Using r2SCAN in GPAW 26.7.0, candidates from 9 crystals of space group R3c are calculated one after another until one has a formation energy of −1.0700 eV/atom, within 0.1000 eV/atom.

Already available for all candidates is the mean atomic mass:

| candidate | mean atomic mass (u) |
|---|---|
| Au3PS3 | 103 |
| Ag3AsS3 | 71 |
| AlFeO3 | 26 |
| CsSnF3 | 62 |
| K3SbSe4 | 69 |
| NaNbO3 | 33 |
| Cu3AsSe3 | 72 |
| MgSiO3 | 20 |
| AlInO3 | 38 |

Earlier results show a pattern for crystals of space group R3c. Those with a higher mean atomic mass mostly also have a higher formation energy, which guides the next pick.

Calculated first, CsSnF3 has a formation energy of −2.6680 eV/atom. Too low. Next comes Au3PS3, with a higher mean atomic mass of 103 u, giving −0.1037 eV/atom. The result exceeds the target, so the search moves to a lower mean atomic mass: Cu3AsSe3 (72 u) yields −0.1159 eV/atom. That is too high, so a crystal with a lower mean atomic mass is next: K3SbSe4, at 69 u. It gives −1.0364 eV/atom. This is the crystal that was sought, and the search ends.